We determine the biaxial strain in the (001) plane at which the strain normal to the plane of HfTiV2O8 (P2) reaches 0.876 % to within 0.200 %, using MACE-MPA-0 calculations in MACE 0.3.16. The settings considered here are limited to -1.6, -0.8, +0.8 and +1.6 %.

At +1.6 %, the first run returns −1.849 %. The present value is too low. Because a crystal that is stretched in a plane usually gets thinner across it, the appropriate next setting is −0.8 %, and this yields 1.015 %. As this matches 0.876 % within the tolerance, the procedure is complete after two runs. Interpolation between runs places the exact target of 0.876 % at approximately −0.684 %.